The question is at which pressure the volume per atom of TiMo (Cmmm) comes to 14.8 Å³, within 0.1 Å³. It was answered by calculations with LDA using SIESTA 5.4.2. No settings other than 0, 4, 8, 12 and 16 GPa can be used in the calculations.

The search was begun at 0 GPa, where 15.1 Å³ was obtained. The result up to this point was too high. This, together with the fact that pressure lowers the volume per atom, led to 8 GPa being calculated next, and 14.5 Å³ was obtained. According to a straight line through the two latest results, the target lies at about 4.0 GPa. At 4 GPa, the nearest possible setting, 14.8 Å³ was obtained. The target of 14.8 Å³ was thus met within the tolerance, and no further runs were made.